To find which of 13 crystals that contain carbon reaches a longitudinal speed of sound of 5.96 km/s within 0.20 km/s, the candidates are calculated one after another with VASP at the PBEsol level.

The table below lists the volume per atom of each candidate, taken from earlier calculations.

```
candidate  structure  volume per atom (Å³)
Al4C3           R-3m                 11.49
CdCS3           R-3c                 19.59
TiSi3C4         P3m1                 10.97
KC          I4_1/acd                 25.66
Si7C            Amm2                 17.30
TiC        rock salt                  9.90
Hf3C2N         P-3m1                 11.95
La3InC         Pm-3m                 27.57
WMoSiC          P3m1                 12.37
Si5C3          P-43m                 12.48
Fe3GeC         Pm-3m                 10.08
ZrNbCN          P3m1                 11.51
Zr2TiC3       I4/mmm                 11.90
```

Among crystals that contain carbon, earlier results indicate that a larger volume per atom mostly goes together with a lower longitudinal speed of sound, which served as a guide in selecting the next candidate.

The first calculation, for Si5C3, returns 10.40 km/s. Because the last value is too high, KC is chosen next for its larger volume per atom of 25.66 Å³, yielding 4.42 km/s. Too low a result leads next to CdCS3, whose volume per atom of 19.59 Å³ is smaller, and the calculation gives 4.61 km/s. Because the last value is too low, Si7C is chosen next for its smaller volume per atom of 17.30 Å³, yielding 8.60 km/s. Taken together, the results obtained so far and the rule that guided the search place the desired crystal at a volume per atom between 17.30 Å³ and 19.59 Å³, yet none of the untried candidates falls within that window. The closest value came from CdCS3, at 4.61 km/s.